Crystals with the zinc-blende structure: looking for a given band gap

Using r2SCAN+rVV10 in the unnamed code, we calculate the band gap of candidates from a set of 10 crystals with the zinc-blende structure, one at a time, until one lies within 0.20 eV of 1.30 eV. For each candidate, the formation energy is known from previous calculations:

| candidate | formation energy (eV/atom) |
|---|---|
| PtGe | −0.1381 |
| TaC | −0.2230 |
| ScN | −1.8985 |
| SnC | 0.6764 |
| AlN | −1.6565 |
| SiGe | 0.0126 |
| BN | −1.3869 |
| InGe | 0.2769 |
| ZrC | −0.4340 |
| BP | −0.4955 |

Earlier results for crystals with the zinc-blende structure show that those with a higher formation energy mostly have a smaller band gap. We use this to guide the choice.

The first candidate is SnC, and its band gap comes out as 0.99 eV. To bring the result up, we choose InGe, whose formation energy of 0.2769 eV/atom is lower. Its result is 0.00 eV. The result for InGe breaks the rule of thumb, a reminder that the formation energy is not the only factor. The search continues. Since the result is too low, the next candidate should have a lower formation energy. We take ZrC (−0.4340 eV/atom) and get 0.70 eV. That is too low, so we move to a crystal with a lower formation energy: BP, at −0.4955 eV/atom. It gives 1.38 eV. We found it: BP comes out at 1.38 eV, within tolerance, after four runs.